At which pressure does the lattice parameter a of ZrC (NiAs type) reach 3.30 Å, within 0.01 Å? We answer this with r2SCAN+rVV10+SOC calculations in the unnamed plane-wave code. Only 0, 5, 10 and 15 GPa are available as settings for the runs.

At 5 GPa, the first calculation yields 3.34 Å. With the value too high, we turn to 15 GPa, because pressure usually shortens the lattice parameters. This run gives 3.30 Å. This meets the target of 3.30 Å within the tolerance, which ends the search after two runs.